Among 15 films with (110) faces, which has an electron affinity of 4.12 eV, within 0.10 eV? To find out, we calculated the electron affinity of one candidate at a time with r2SCAN in VASP. From earlier calculations, the band gap of each candidate is known. We list these values here.

<table>
<tr><th>candidate</th><th>crystal structure</th><th>film</th><th>band gap (eV)</th></tr>
<tr><td>RbKIBr(110)</td><td>P4/mmm</td><td>13.8 Å</td><td>4.73</td></tr>
<tr><td>LiCl(110)</td><td>rock salt</td><td>10.7 Å</td><td>5.96</td></tr>
<tr><td>SiC(110)</td><td>zinc blende</td><td>12.3 Å, H-capped</td><td>2.19</td></tr>
<tr><td>SnC(110)</td><td>zinc blende</td><td>7.2 Å, H-capped</td><td>2.41</td></tr>
<tr><td>ZnTe(110)</td><td>zinc blende</td><td>17.1 Å</td><td>2.05</td></tr>
<tr><td>CdSiBi2(110)</td><td>I-42d</td><td>11.5 Å</td><td>0.28</td></tr>
<tr><td>Mg2Si(110)</td><td>antifluorite</td><td>9.0 Å</td><td>0.75</td></tr>
<tr><td>HgSe(110)</td><td>zinc blende</td><td>17.4 Å</td><td>0.31</td></tr>
<tr><td>GaCuS2(110)</td><td>I-42d</td><td>3.8 Å</td><td>2.62</td></tr>
<tr><td>BeSnAs2(110)</td><td>I-42d</td><td>4.0 Å</td><td>1.03</td></tr>
<tr><td>AlN(110)</td><td>zinc blende</td><td>7.8 Å</td><td>2.84</td></tr>
<tr><td>Cs2SnCl6(110)</td><td>Fm-3m</td><td>3.7 Å</td><td>3.68</td></tr>
<tr><td>CdO(110)</td><td>zinc blende</td><td>9.0 Å</td><td>0.75</td></tr>
<tr><td>CdSnP2(110)</td><td>I-42d</td><td>4.2 Å</td><td>1.60</td></tr>
<tr><td>GaAgSe2(110)</td><td>I-42d</td><td>4.2 Å</td><td>2.67</td></tr>
</table>

Earlier results for films with (110) faces show that those with a larger band gap mostly have a smaller electron affinity. We use this to guide the choice of candidates.

For the first candidate, SiC(110), the calculation yields an electron affinity of 3.06 eV. This is too low, so the next candidate should have a smaller band gap. We chose CdO(110), with a band gap of 0.75 eV, which gives 5.04 eV. The linear estimate based on the last two results is a band gap of about 1.42 eV. We therefore calculated CdSnP2(110), whose band gap of 1.60 eV is the closest among those left, and obtained 4.16 eV. This crystal satisfies the target of 4.12 eV, which ends the search.